At which biaxial strain in the (001) plane does the minimum direct gap of Na2MgGeO4 (C2/m) come to 2.90 eV, within 0.02 eV? Calculations with PBEsol in GPAW 26.7.0 answer this. Runs are available only at the following settings: -3, -1.5, 0, +1.5 and +3 %.

The search starts at 0 %, which gives 2.80 eV. Since the result lies below the target and one run says nothing about the trend, a second run is made at -1.5 %. It yields 2.91 eV. This is close enough to 2.90 eV, so no further runs are needed.